The aim was to find, among 14 crystals that contain lithium, one whose minimum direct gap is 3.06 eV to within 0.10 eV, calculating candidates one after another with vdW-DF-C09 in SIESTA.

We already had the mean atomic mass of each candidate, listed here.

```
candidate             structure  mean atomic mass (u)
LiAlO2                 P6_3/mmc                    16
Li2SiTe3                   Imm2                    71
Li3SnC2                    Imm2                    27
Li2SbPO6                    R-3                    26
LiSbSeO                     R3m                    56
LiNbO3         cubic perovskite                    30
KLiTe                    P4/nmm                    58
LiScAs2O7                    C2                    29
LiPb2BiO6                    R3                    73
Li3Bi                     Fm-3m                    57
Li2ZnGeTe2Se2                P1                    71
LiBiSe2                    R-3m                    93
Li2TaNbO6                   R-3                    38
LiGaO2                 P6_3/mmc                    27
```

In earlier results for crystals that contain lithium, the minimum direct gap was mostly smaller where the mean atomic mass was higher. The search uses this as a guide.

The first candidate is Li3Bi, whose minimum direct gap comes out as 0.99 eV.

The result is under the target, so the next choice was LiAlO2, with its lower mean atomic mass of 16 u. It gives 3.74 eV.

A straight line through the last two results puts the target at a mean atomic mass of about 26 u. Of the remaining candidates, Li2SbPO6 (26 u) comes nearest, and it gives 2.05 eV.

Taken together, the results so far and the rule guiding the search place the wanted crystal at a mean atomic mass between 16 u and 26 u, but none of the remaining untried candidates falls in that range. The closest result was that of LiAlO2, at 3.74 eV, so the search ends here after three runs without a match.